The task here is to find, among 8 films that contain germanium, a crystal whose ionisation energy is 6.11 eV within 0.10 eV. Each candidate is calculated in turn with MS2 in GPAW 26.7.0. The crystal structures used here had been relaxed beforehand with PBE.

The table below lists the band gap of each candidate, as known from earlier calculations.

\begin{tabular}{lrrr}
\hline
candidate & crystal structure & film & band gap (eV) \\
\hline
Cs2GeF6(110) & Fm-3m & 13.0 Å & 6.33 \\
TiGe2O6(001) & C2 & 17.6 Å & 4.28 \\
NaAlGe(100) & P4/nmm & 4.2 Å & 0.37 \\
GeO2(001) & P4\_2/mnm & 7.3 Å & 0.74 \\
Ge4H(0001) & – & 13 Å, H-capped, H at the surface & 0.45 \\
Si2Ge(100) & C2/m & 11.8 Å, H-capped & 1.43 \\
Ge4Br(0001) & – & 13 Å, H-capped, Br at the surface & 0.35 \\
Ge4F(0001) & – & 13 Å, H-capped, F at the surface & 0.35 \\
\hline
\end{tabular}

To guide the choice, we rely on earlier results for films that contain germanium: in these, a larger band gap is mostly found together with a higher ionisation energy.

The first candidate is NaAlGe(100). Its ionisation energy is 3.25 eV.

This is too low, so the next candidate should have a larger band gap. We take TiGe2O6(001), with a band gap of 4.28 eV, and obtain 8.33 eV.

Since the value is too high, we choose Si2Ge(100), which has a smaller band gap of 1.43 eV. The calculation yields 4.92 eV.

The outcome of this search is negative. Judging from the values already obtained and from the rule that guided the choice of candidates, the crystal sought would have a band gap somewhere between 1.43 eV and 4.28 eV. Among the candidates not yet tried, there is none in this range. The closest value we obtained was 4.92 eV, for Si2Ge(100).